The question is at which pressure the volume per atom of ZrHf3O8 (Pmm2) reaches 11.052 Å³, within 0.020 Å³. Calculations with MACE-MPA-0+D3(BJ) in MACE answer it. Runs are available only at 0, 2, 4 and 6 GPa.

At 0 GPa, the first run gives 11.173 Å³. So far the result is too high. Because pressure lowers the volume per atom, the search moved to 2 GPa. That run gave 11.053 Å³. The search finished after two runs. The last result is within the tolerance.